Setting the uniaxial stress of Zr5Hf3N8 (P-6m2) through adjustment of the strain along [0001] under uniaxial stress

The aim is to find the strain along [0001] under uniaxial stress at which the uniaxial stress of Zr5Hf3N8 (P-6m2) reaches 7.7 GPa, to within 0.8 GPa. This is answered with LDA calculations in VASP 6.6.1. It should be borne in mind that the workflow permits runs at -1.5, -0.75, +0.75 and +1.5 % alone.

At +0.75 %, the starting point, the result is 3.8 GPa. It is known that more stretching needs more tensile stress. With the present value too low, the search therefore moves to +1.5 %, which returns 7.6 GPa. That lies within tolerance of the target of 7.7 GPa, and the search stops after two runs.